The task: find the biaxial strain in the (001) plane at which AgAu3Pd2 (C2/m) has a volume per atom of 17.34 Å³, to within 0.01 Å³. Each run is a SevenNet-l3i5 calculation in SevenNet. Only the settings -0.5, 0, +0.5 and +1 % are available for runs.

The first run, at 0 %, gives 17.19 Å³.
The current value is too low. Since stretching a crystal usually gives it more volume, we choose +0.5 %, and the result is 17.27 Å³.
Draw a straight line through the last two results: it hits the target near +0.94 %. The nearest setting we can use is +1 %, and it gives 17.35 Å³.
17.35 Å³ at +1 % meets the target. In total we needed three runs.